# Finding the strain along [110] under uniaxial stress at which AlAgPtRu2 (I4mm) reaches the wanted volume per atom

At what strain along [110] under uniaxial stress does the volume per atom of AlAgPtRu2 (I4mm) come to 14.640 Å³, within 0.009 Å³? The runs below, done with WC in SIESTA 5.4.2, answer this. Keep in mind that we can run it at 0, +1.5, +3 and +4.5 %, and at no other setting.

At +4.5 %, the first calculation gave 14.711 Å³. Up to now the value is too high. It is known that stretching a crystal usually gives it more volume. Following that, the search moves on to +1.5 %, where the result is 14.580 Å³. A linear estimate from the last two runs gives about +2.9 %. The next run was therefore at +3 %, the nearest available setting, with a result of 14.644 Å³. This result is close enough to 14.640 Å³, so no further runs are needed. The search took three runs in total.